## Finding the strain along [110] under uniaxial stress at which WMoC (I-4m2) reaches a set volume per atom

This search looks for the strain along [110] under uniaxial stress at which the volume per atom of WMoC (I-4m2) equals 12.24 Å³ within 0.01 Å³. Each run is a PBEsol calculation in VASP 6.6.1. In this workflow I am limited to the settings -1.6, -0.8, 0, +0.8 and +1.6 %.

Starting at 0 %, I get 12.15 Å³. The value so far is too low. Since stretching a crystal usually gives it more volume, I moved to +1.6 %, which gave 12.24 Å³. This result is close enough to the target of 12.24 Å³, and I end the search after two runs.